## Exercise: the pressure that gives Ta3W2C5 (R-3m) a chosen lattice parameter a

Exercise: at which pressure does the lattice parameter a of Ta3W2C5 (R-3m) reach 3.1088 Å, within 0.0008 Å? Calculations with PBEsol in VASP 6.6.1 answer this. We may compute the crystal at 0, 2, 4 and 6 GPa and at no other setting.

The first run, at 0 GPa, gives 3.1140 Å.

The value is too high. We know that pressure usually shortens the lattice parameters, so 2 GPa is the setting to try, and it yields 3.1083 Å.

This matches 3.1088 Å within the tolerance, which ends the search.

By interpolating between runs, the value 3.1088 Å itself falls at about 1.82 GPa.